The question is which of 12 crystals that contain barium has a formation energy of −2.705 eV/atom, to within 0.100 eV/atom. Candidates are calculated one after the other with HSE06 in the unnamed code. Earlier calculations give the volume per atom of each candidate. The values are listed below.

```
candidate             volume per atom (Å³)
BaSr3O8 (Immm)                      14.672
BaAlGaO4 (P6_3)                     15.441
BaSrCa2Nb2O9 (P-3m1)                15.634
Ba2TaAlO6 (Fm-3m)                   12.592
Ba3ZrTi2O9 (P-3m1)                  13.248
Ba2ScAl3O8 (P3)                     15.790
Ba2TaBiO6 (C2/m)                    15.684
Ba2LaTaO6 (Fm-3m)                   16.356
BaHf2PbO6 (Imm2)                    14.473
BaAl2AuGe (I4mm)                    22.330
Ba2SrCaLi4Bi4 (C2/m)                30.246
BaMgGa3 (I-4m2)                     23.896
```

In crystals that contain barium, the formation energy has mostly increased with the volume per atom in earlier results. The search relies on this tendency when choosing candidates.

1. The calculation begins with BaMgGa3 and yields −0.429 eV/atom.
2. The result is above the target. Moving to a smaller volume per atom leads to Ba2TaAlO6, whose volume per atom is 12.592 Å³. The calculation gives −3.106 eV/atom.
3. The last two results define a straight line that meets the target at a volume per atom near 14.285 Å³. The candidate BaHf2PbO6, with 14.473 Å³, comes closest. The calculation gives −3.010 eV/atom.
4. A linear estimate from the last two results places the target near a volume per atom of 20.449 Å³. The closest remaining candidate is BaAl2AuGe, at 22.330 Å³. Its result is −0.584 eV/atom.
5. Drawing a straight line through the two latest results gives a volume per atom of roughly 15.461 Å³. Among those left, BaAlGaO4 lies nearest, at 15.441 Å³. It yields −2.728 eV/atom.

This crystal is therefore the one sought, and the search ends.